# Selecting among crystals that contain magnesium by minimum direct gap

Using PBE in VASP, the minimum direct gap was computed candidate by candidate to find, among 16 crystals that contain magnesium, one at 2.7 eV within 0.1 eV. The following table lists the candidates together with their mean nearest-neighbour distance, taken from earlier calculations.

```
candidate,structure,mean nearest-neighbour distance (Å)
MgCd3Se4,Amm2,2.64
MgZn2CdTe2Se2,Cmm2,2.60
MgGa2O4,Imma,1.94
MgSn2O5,Cmcm,2.04
MgZnW2O8,P2,1.89
MgZn3Te4,Pmm2,2.69
Mg2SeS,P-4m2,2.51
Mg3SnPb2Se6,C2/m,2.86
Mg2TeS,P-4m2,2.58
MgTi2PbO6,I4mm,1.94
Mg6ZnCdO8,P4/mmm,2.12
Mg2TiO4,spinel,1.93
Mg2Cd2HgSe5,P3m1,2.64
Mg2TiGeO6,R3,1.92
MgSb2O6,P4_2/mnm,2.02
MgSc4ZnO8,F-43m,2.07
```

The selection relied on a trend observed earlier for crystals that contain magnesium: where the mean nearest-neighbour distance was larger, the minimum direct gap was mostly smaller. The search started with MgZnW2O8 and obtained 3.1 eV. As the result was too high, MgSb2O6 followed, with a larger mean nearest-neighbour distance of 2.02 Å. It gave 1.0 eV. The last two results, joined by a straight line, pointed to a mean nearest-neighbour distance of about 1.91 Å. Among those left, Mg2TiGeO6 was closest at 1.92 Å, and it gave 3.2 eV. The value lay above the target, and the search moved to a larger mean nearest-neighbour distance. The candidate MgTi2PbO6, with a mean nearest-neighbour distance of 1.94 Å, gave 2.7 eV. The search among crystals ended here, as this candidate matched the target within the tolerance.